# Finding the strain along [0001] under uniaxial stress that gives NaLiBrCl (R3m) a chosen band gap

At what strain along [0001] under uniaxial stress does the band gap of NaLiBrCl (R3m) reach 5.29 eV, to within 0.01 eV? We answer this with MS2 calculations in GPAW. Structural relaxation was carried out earlier with PBE and not repeated for these calculations. Calculations are available only at -2.25, -1.5, -0.75 and 0 %, so the answer has to be one of these settings.

We begin at 0 % and obtain 5.24 eV.

Starting from the end of the range gave a value that was too low. That leaves settings on one side only. With -1.5 % the result is 5.32 eV.

A linear estimate based on the last two results gives about -0.94 %. The closest setting available is -0.75 %, and there the result is 5.28 eV.

This is within the tolerance, so the search ends here.

For reference, the table below gathers all the runs, in the order in which they were made.

| strain (%) | band gap (eV) |
|---|---|
| 0 | 5.24 |
| -1.5 | 5.32 |
| -0.75 | 5.28 |